Search over strain along [110] under uniaxial stress for Ga (I-43d). Target uniaxial stress: 0.5 GPa within 0.1 GPa. Each run is a PBE calculation in GPAW. The choice is limited to -3, -1.5, +1.5 and +3 %. Runs at other settings are not possible.

Starting point: +3 %. Result: 1.1 GPa.

The result is too high. From physics, more stretching needs more tensile stress. That points to +1.5 % as the next setting. +1.5 % gives 0.5 GPa.

The target was 0.5 GPa. This result is within the tolerance. No further runs are needed.